The aim here is to find the strain along [110] under uniaxial stress at which the density of Rh (fcc) reaches 12.48 g/cm³, to within 0.01 g/cm³. This was done with calculations using r2SCAN in VASP. For this part of the report, the only settings that could be modelled were -1, 0, +1 and +2 %.

At 0 %, the first calculation gives 12.42 g/cm³. It is known that stretching a crystal usually lowers its density. As the result up to this point was too low, this pointed towards -1 %, which gave 12.48 g/cm³. This is close enough to 12.48 g/cm³ to meet the tolerance, and so the search ended.